Using the share of Sb replaced by As to bring the mean nearest-neighbour distance of LiAgSnSb2 (P-4m2) to a chosen value

The question was at which share of Sb replaced by As the mean nearest-neighbour distance of LiAgSnSb2 (P-4m2) would reach 2.643 Å, within 0.004 Å, and we answered it with PBE+D3 calculations in CP2K. Only the settings 0, 25, 50, 75 and 100 % are admissible for the calculations.

We opened with a run at 75 %. It returned 2.652 Å.
The value was above the target, but a single point did not show the direction, so we tried 25 % next and got 2.692 Å.
That step went the wrong way, so we crossed to the other side and ran at 100 %. It gave 2.643 Å.
With 2.643 Å at 100 %, the target was met. That took three runs in total.